Finding the biaxial strain in the (001) plane that gives Li3Sb (Fm-3m) a chosen mean nearest-neighbour distance

For Li3Sb (Fm-3m), we look for the biaxial strain in the (001) plane at which the mean nearest-neighbour distance comes to 2.828 Å, within 0.001 Å. Each run is a calculation with r2SCAN in GPAW. Calculations are available only at the following settings: -1.6, -0.8, 0, +0.8 and +1.6 %.

Our starting point is 0 %, which gives 2.841 Å. The value so far is too high. Since stretching a crystal usually moves its atoms apart, the next setting should lie on the side this indicates, so we try -0.8 %. It gives 2.835 Å. A linear estimate from the last two runs puts the target at about -1.73 %. The nearest setting we can use is -1.6 %, and it gives 2.828 Å. The result lies within the tolerance, so no further runs are needed.